This search looks for the biaxial strain in the (001) plane at which Ba2HfTiO6 (Pmm2) reaches a minimum direct gap of 2.81 eV, within 0.01 eV. I ran the calculations with PBE in CP2K. Before these calculations, I relaxed all structures with PBEsol. The available settings are limited to -1, -0.5, 0, +0.5 and +1 %, and I have no runs at any other value.

At 0 %, the first result was 2.77 eV.

The value is below the target. To find the direction, I tried -0.5 %, which gave 2.81 eV. The result lies within the tolerance of the target, so no further runs are needed.